The question: at which strain along [1-100] under uniaxial stress does the minimum direct gap of Ga3InTe4 (P3m1) reach 0.75 eV, within 0.01 eV? We answer it with HSE06@PBE calculations in GPAW 26.7.0. Before these calculations, the structures had been relaxed with PBE+D3(BJ). The setting is limited to a fixed set. It can take 0, +0.5, +1 and +1.5 %, and nothing in between.

At 0 %, the first run gives 0.80 eV. The first run used the setting at one end of the range, and its value came out too high. Only settings on one side remain, so +0.5 % is next. It gives 0.75 eV. The result lies within the tolerance, so the search is over.